This report tracks a search for the biaxial strain in the (001) plane that brings the density of Hg2SO4 (P2/c) to 7.044 g/cm³ within 0.009 g/cm³, using r2SCAN+D3(BJ) in VASP. The available settings are limited to -1.2, 0, +1.2 and +2.4 %.

The first run, at 0 %, gives 7.103 g/cm³. So far the result is too high, and stretching a crystal usually lowers its density. The search therefore moves to +2.4 %, giving 6.971 g/cm³. A straight line through the last two runs reaches the target at about +1.1 %. The nearest available setting, +1.2 %, gives 7.039 g/cm³. This is close enough to the target, and the search ends after three runs.